For W3MoO12 (Cm), the volume per atom should reach 14.266 Å³, give or take 0.010 Å³. The setting varied is the strain along [100] under uniaxial stress, and each run uses PET-OMat-S in UPET. Runs are available only at the following settings: -2.4, -1.2, 0, +1.2 and +2.4 %.

The first run, at 0 %, gives 14.368 Å³. The value so far is too high. Since stretching a crystal usually gives it more volume, the next setting to try is -2.4 %, and it gives 14.259 Å³.

That is within the tolerance, so the search ends here. To hit 14.266 Å³ exactly, interpolation between the runs gives a setting of about -2.25 %.